## Finding the pressure that gives NiAs (NiAs type) a target density of states near the Fermi level

The aim of this search is to find the pressure at which the density of states near the Fermi level of NiAs (NiAs type) reaches 0.461 states/eV per atom, within 0.005 states/eV per atom. Each run is a PBEsol calculation in VASP 6.6.1. Runs are available only at the following settings: 0, 5, 10 and 15 GPa.

The first run, at 0 GPa, gives 0.562 states/eV per atom. The first run used the setting at one end of the available range, and its result was too high. Only settings on one side of it remain, so the next run uses 5 GPa, which gives 0.527 states/eV per atom.

A linear estimate from the last two results places the target near 14.4 GPa. The next run is therefore at 15 GPa, the closest setting available, and it gives 0.462 states/eV per atom. With this result inside the tolerance, the workflow stops, having used three runs in total.